Among 12 crystals that contain sulfur, one with a band gap of 1.48 eV, within 0.07 eV, is sought. Calculations with PBE+U in Quantum ESPRESSO are run one candidate at a time. All structures come from an earlier relaxation with PBEsol.

The table below gives the mean atomic mass of each candidate, which is already known.

| candidate | structure | mean atomic mass (u) |
|---|---|---|
| ZnS | zinc blende | 48.7 |
| Zn2SeS | P-4m2 | 60.4 |
| MnCd2S3 | Imm2 | 62.7 |
| FeSeS | P2_12_12 | 55.6 |
| Zn2Cd2SeS3 | P3m1 | 66.3 |
| CdZnS2 | P3m1 | 60.5 |
| Zn4SeS3 | P-43m | 54.6 |
| FeSeS | P2/m | 55.6 |
| Zn4Se3S | P-43m | 66.3 |
| ZnCdHgS3 | P3m1 | 79.1 |
| Cd2SeSO8 | Amm2 | 38.7 |
| FeS2 | Pnnm | 40.0 |

We choose candidates using a trend in earlier results for crystals that contain sulfur. In these, the band gap is mostly smaller when the mean atomic mass is higher.

The first candidate is Zn4SeS3. Its band gap comes out at 2.03 eV.

Since the value is too high, we move to a higher mean atomic mass. The candidate is Zn2Cd2SeS3 (66.3 u), which gives 0.86 eV.

A straight line through the last two results puts the target at a mean atomic mass of about 60.1 u. Of the candidates left, Zn2SeS comes nearest, with 60.4 u. It gives 1.76 eV.

A linear estimate from the last two results gives a mean atomic mass of about 62.2 u. The closest remaining candidate is MnCd2S3, at 62.7 u. It gives 0.97 eV.

Since the value is too low, we move to a lower mean atomic mass. The candidate is CdZnS2 (60.5 u), which gives 1.49 eV.

CdZnS2 gives 1.49 eV and meets the target. The search took five runs.